## Finding a crystal with a wanted Debye temperature among crystals that contain thallium

Goal of this workflow: among 16 crystals that contain thallium, find one whose Debye temperature is within 8 K of 156 K. The candidates are calculated one at a time in VASP 6.6.1 at the r2SCAN level. For reference, the candidates and their volumes per atom from earlier calculations are:

<table>
<tr><th>candidate</th><th>volume per atom (Å³)</th></tr>
<tr><td>YTlSe2 (R-3m)</td><td>29.1</td></tr>
<tr><td>TlCuSe2 (P-4m2)</td><td>25.8</td></tr>
<tr><td>InTlAg2S4 (I-4)</td><td>25.1</td></tr>
<tr><td>LaTlSe2 (R-3m)</td><td>32.3</td></tr>
<tr><td>ScTlSe2 (R-3m)</td><td>26.2</td></tr>
<tr><td>LaTlS2 (R-3m)</td><td>29.4</td></tr>
<tr><td>TlBiO3 (cubic perovskite)</td><td>15.5</td></tr>
<tr><td>LaTlTe2 (R-3m)</td><td>38.3</td></tr>
<tr><td>MnTlF3 (cubic perovskite)</td><td>15.2</td></tr>
<tr><td>Lu3TlC (Pm-3m)</td><td>21.6</td></tr>
<tr><td>TlAs (zinc blende)</td><td>30.7</td></tr>
<tr><td>LaTlHg2 (Heusler)</td><td>26.8</td></tr>
<tr><td>TlI (CsCl type)</td><td>38.2</td></tr>
<tr><td>TlAgS2 (I-42d)</td><td>25.7</td></tr>
<tr><td>CaTlF3 (cubic perovskite)</td><td>17.6</td></tr>
<tr><td>AlTlSb2 (P-4m2)</td><td>33.1</td></tr>
</table>

Earlier results for crystals that contain thallium show that those with a larger volume per atom mostly have a lower Debye temperature. This guides which candidate to try next.

For CaTlF3, the first candidate, we get 278 K.

Above target. Going to a larger volume per atom, we calculate TlAs (30.7 Å³) and get 180 K.

Going by a straight line through the last two points, the target should sit at a volume per atom of about 33.9 Å³. The best match still available is AlTlSb2, with 33.1 Å³. Its result is 205 K.

The rule of thumb did not hold for AlTlSb2, whose result moved away from the target. So volume per atom alone does not decide it. We need to come down, so we try LaTlTe2, whose volume per atom of 38.3 Å³ is larger. The calculation gives 160 K.

This crystal meets the target within the tolerance. The search took four runs in total.